## The search for a given density among crystals of space group P4/nmm

Calculations with MACE-MPA-0 in MACE are used to find, among 10 crystals of space group P4/nmm, a crystal with a density of 7.09 g/cm³, within 0.20 g/cm³. The candidates are treated one at a time. For all candidates, the mean atomic mass is known in advance and is given below.

| candidate | mean atomic mass (u) |
|---|---|
| BaSrScNbO6 | 46 |
| ScInN2 | 47 |
| NbVC | 52 |
| HfSiS | 80 |
| CrMoN | 54 |
| CaGa2CdPd | 80 |
| LiSnP | 52 |
| NbPtSiP | 87 |
| HfSiO | 74 |
| CeAsO | 77 |

Earlier results for crystals of space group P4/nmm show that those with a higher mean atomic mass mostly also have a higher density. This tendency guides the choice of candidates here.

1. The search begins with NbPtSiP, for which the calculation gives 9.41 g/cm³.
2. Since the result exceeds the target, the next candidate is chosen with a lower mean atomic mass. This is HfSiO, with a mean atomic mass of 74 u, and its calculation yields 9.54 g/cm³.
3. The value obtained for HfSiO moved in the wrong direction, indicating that the mean atomic mass is not all that governs the result. Since the result exceeds the target, the next candidate is chosen with a lower mean atomic mass. This is NbVC, with a mean atomic mass of 52 u, and its calculation yields 7.01 g/cm³.

As this value is within the tolerance of the target, the search is concluded, and this crystal is the one sought.